## Locating a prescribed effective electron mass within crystals that contain phosphorus

Among 12 crystals that contain phosphorus, the search looks for an effective electron mass of 0.256 mₑ, allowing 0.010 mₑ. Each candidate is calculated separately with r2SCAN in VASP. The crystal structures were relaxed beforehand with PBEsol. Previous calculations provide the following minimum direct gap for the candidates.

```
candidate,structure,minimum direct gap (eV)
AlGaInP3,P3m1,1.55
Ga3In2As3P2,Imm2,0.78
Al3P2N,P3m1,0.50
Ag5PS4Cl2,Amm2,2.15
B2PN,P3m1,1.08
In3SbP2,Imm2,0.39
AlB2PN2,I-4m2,1.49
Ca2MgP2H4O10,P-1,6.49
AlInSbP,P-4m2,0.55
Al3As2P,P3m1,2.71
InBSbP,P3m1,0.73
Al4AsP3,R3m,2.60
```

The choice of the next candidate follows a trend from earlier results for crystals that contain phosphorus: where the minimum direct gap is larger, the effective electron mass is mostly larger as well.

For AlInSbP, the first candidate, the effective electron mass is 0.105 mₑ. This is too low, so the next candidate has a larger minimum direct gap: Al4AsP3, with 2.60 eV. It gives 0.326 mₑ. A straight line through the last two results puts the target at a minimum direct gap of about 1.95 eV. Of the remaining candidates, Ag5PS4Cl2 comes nearest (2.15 eV) and gives 0.257 mₑ. This matches 0.256 mₑ within the tolerance. The search ends here.